# Looking through crystals of space group R3m for a given effective electron mass

Among 13 crystals of space group R3m, I searched for one with an effective electron mass of 0.54 mₑ, within 0.02 mₑ. The calculations used LDA in CP2K 2026.2, one candidate per run.

Earlier calculations give the minimum direct gap of each candidate. Here they are:

```
candidate,minimum direct gap (eV)
Al4GaSb5,0.729
Al4GaP5,2.110
Sc2Al2GaN5,2.977
Al4GaAs5,1.305
ScSbTe2Se,0.895
YSc2In2N5,1.629
MoAsBr,0.744
Sc3AlInN5,1.542
ScGeBiTe4,0.664
Cd4PbTe4Se,0.523
BN,4.578
Ga3In2P5,0.719
Zn2Cd5S7,0.969
```

The choice was guided by earlier results for crystals of space group R3m. In those, a larger minimum direct gap mostly came with a larger effective electron mass.

I started with Cd4PbTe4Se, which gives 0.17 mₑ.

That is too low. So the next candidate has a larger minimum direct gap: YSc2In2N5, at 1.629 eV. It gives 0.54 mₑ.

That matches the target of 0.54 mₑ. The search ends with this crystal, after two runs.